This study seeks the pressure that brings the Debye temperature of W (bcc) to 381 K, within 1 K, by means of PBEsol calculations with VASP. Runs could be performed exclusively at 0, 2, 4 and 8 GPa, and no intermediate settings were considered.

At 0 GPa, the first result is 377 K. A result that is too low at the outermost setting leaves only one direction open. The subsequent run therefore used 4 GPa, for which the value was 384 K. From a linear estimate through the last two points, the target is expected near 2.3 GPa. We therefore run at 2 GPa, the closest available setting, and obtain 381 K. The result agrees with the target of 381 K within the tolerance, which concludes the search.